We want to find the pressure that brings the lattice parameter c of Sc12MnCoTe4 (P-62m) to 7.4209 Å, within 0.0100 Å. The lattice parameter c is calculated with SevenNet-l3i5, using SevenNet. Runs are possible at 0, 2, 4, 6 and 8 GPa and at no other setting.

At 0 GPa, the first calculation gives 7.5576 Å.

With the result too high, the choice of the next setting follows from the fact that pressure usually shortens the lattice parameters. Running 2 GPa gives 7.4875 Å.

A straight line through the last two runs reaches the target at about 3.9 GPa. The nearest available setting is 4 GPa, which gives 7.4271 Å.

This meets the tolerance, and no further runs are needed.